# Target mean nearest-neighbour distance of AlInAsP (P3m1) and the corresponding share of P replaced by Sb

A mean nearest-neighbour distance of 2.57 Å, within 0.01 Å, was sought for AlInAsP (P3m1) by varying the share of P replaced by Sb. All runs were performed with SevenNet-0 in SevenNet. Calculations can be performed only at the following settings: 0, 33.3, 66.7 and 100 %.

Initially, a value of 2.54 Å was obtained at 66.7 %. As the value was too low and the direction of change was not yet known, a second run was made at 100 %. It gave 2.57 Å. As this falls within the tolerance, no further settings were examined.